Which of 11 crystals that contain chlorine had a density of 2.49 g/cm³, within 0.20 g/cm³? To find out, we calculated the density of one candidate at a time, using PET-MAD-S 1.6+D3(BJ) in UPET. To guide the search, we used the mean atomic mass, which was already known for all candidates. The table below gives it.

\begin{tabular}{lr}
\hline
candidate & mean atomic mass (u) \\
\hline
Bi4S4Br3Cl (Pm) & 103 \\
NaLi3Cl4 (Pm-3m) & 23 \\
AgBiPCl (R3m) & 96 \\
BaSrCa2N2Cl2 (R3m) & 51 \\
Be2GaN2Cl (P-6m2) & 25 \\
BaHgCl2F2 (R-3m) & 74 \\
YTaBr2Cl6 (P1) & 64 \\
CdHgCl4 (C2/m) & 76 \\
HfTiN2Cl2 (P2\_1/m) & 54 \\
Cs2AgBiCl6 (I4/mmm) & 80 \\
KCl (rock salt) & 37 \\
\hline
\end{tabular}

We used a trend seen in earlier results for crystals that contain chlorine: those with a higher mean atomic mass mostly had a higher density. This guided which candidate we picked. We started with CdHgCl4. Its density was 4.99 g/cm³. The last value was too high, so we looked for a lower mean atomic mass. With 37 u, KCl fit, and it gave 2.04 g/cm³. From a linear estimate through the last two points, the target lay near a mean atomic mass of 43 u. The nearest candidate left was BaSrCa2N2Cl2, with 51 u. Its result was 3.88 g/cm³. At this point the search stopped without a match. Based on the results so far and the rule that guided the search, the crystal we wanted should have had a mean atomic mass between 37 u and 51 u, but none of the untried candidates fell in that range. The closest result came from KCl, with 2.04 g/cm³.